Which of 11 crystals that contain gallium has a band gap of 4.4 eV, within 0.1 eV? The band gap is calculated for one candidate at a time with HSE06@PBE in GPAW. The calculations start from structures that were relaxed earlier with LDA. Each candidate's mean atomic mass is already known. The table below lists these values.

| candidate | structure | mean atomic mass (u) |
|---|---|---|
| GaAlN2 | Pm | 31.18 |
| GaP | wurtzite | 50.35 |
| AlGa3Sb4 | Pmm2 | 90.40 |
| YAlGa2As4 | Pm | 69.38 |
| Al3GaSb4 | P-4m2 | 79.71 |
| Al2GaInO6 | Cm | 33.45 |
| Ga3AsP2 | I-4m2 | 57.67 |
| GaInP2 | Pmn2_1 | 61.62 |
| AlGaIn2O6 | P-6m2 | 42.23 |
| Ga3AlN4 | Cm | 36.52 |
| Ga2AsP | R3m | 61.34 |

Previous results for crystals that contain gallium point to a common trend, in which candidates with a higher mean atomic mass mostly have a smaller band gap. This trend is used to pick the next candidate.

1. The first crystal to be calculated is Ga3AlN4, and the result is 4.0 eV.
2. To bring the value up, the next candidate should have a lower mean atomic mass. The choice is GaAlN2, at 31.18 u, which gives 4.4 eV.

This crystal is the one that was looked for, so the search ends here.